We are looking for a crystal with a volume per atom of 17.1 Å³, within 0.9 Å³, among 13 crystals that contain bismuth. The volume per atom of each candidate is calculated with SCAN+rVV10 in VASP, one by one.

Here is the known mean atomic mass for each candidate:

| candidate | mean atomic mass (u) |
|---|---|
| GaBiSO6 (P312) | 45 |
| InBiTe3 (R3m) | 141 |
| Bi2Te3 (R3m) | 160 |
| Bi2Te2Se (R-3m) | 150 |
| BiFeO3 (R3c) | 63 |
| InBiSe3 (R3m) | 112 |
| Bi4Te4SO (P2/m) | 139 |
| Bi4Te4SeS (P2/m) | 146 |
| InBiTe3 (Cm) | 141 |
| GaBiTeO6 (P312) | 56 |
| Bi2Te2S (R-3m) | 141 |
| In4Bi3As (P-43m) | 145 |
| TaPb2BiO6 (Pmm2) | 90 |

The choice is guided by a pattern seen earlier in crystals that contain bismuth. Those whose mean atomic mass is higher mostly have a larger volume per atom.

First up is BiFeO3, and its volume per atom is 12.2 Å³. Since the value falls short, we look for a higher mean atomic mass and choose TaPb2BiO6, with 90 u. Its result is 16.5 Å³. With this result, the search is over: this is the crystal we wanted, found after two runs.